The question was which of 12 crystals that contain chlorine has a density of 2.614 g/cm³, within 0.090 g/cm³. The density was calculated with r2SCAN in VASP, for one candidate at a time. The mean atomic mass is already known for every candidate and is listed below:

<table>
<tr><th>candidate</th><th>mean atomic mass (u)</th></tr>
<tr><td>LiGaPtCl6 (P-31c)</td><td>53.83</td></tr>
<tr><td>HfTiCl6 (Fm-3m)</td><td>54.88</td></tr>
<tr><td>Cs2SnCl6 (Fm-3m)</td><td>66.36</td></tr>
<tr><td>Ca3Cu2Cl2O4 (I4/mmm)</td><td>34.75</td></tr>
<tr><td>AlAgCl4 (P-42c)</td><td>46.11</td></tr>
<tr><td>Cd4Bi6ICl (C2)</td><td>155.49</td></tr>
<tr><td>Cs2TeI4Cl2 (I4/mmm)</td><td>107.99</td></tr>
<tr><td>Ca6As3Br2Cl (P31m)</td><td>55.04</td></tr>
<tr><td>CdCl2 (Pnnm)</td><td>61.10</td></tr>
<tr><td>Cu4ICl3 (P-43m)</td><td>60.93</td></tr>
<tr><td>Ca4Cl5F3 (P-43m)</td><td>32.88</td></tr>
<tr><td>PbCl2 (P4_2/mnm)</td><td>92.70</td></tr>
</table>

Among crystals that contain chlorine, earlier results indicate that the density is mostly higher where the mean atomic mass is higher. This served as a guide in the search.

1. The first calculation was done for Cd4Bi6ICl and gave a density of 7.181 g/cm³.
2. The result exceeded the target, and Ca3Cu2Cl2O4, whose mean atomic mass was 34.75 u, was chosen for its lower mean atomic mass. It gave 4.000 g/cm³.
3. To bring the result down, Ca4Cl5F3 was taken next, as its mean atomic mass of 32.88 u is lower. It gave 2.590 g/cm³.

With this value the target of 2.614 g/cm³ is reached within the tolerance, and this crystal was taken as the answer after three runs.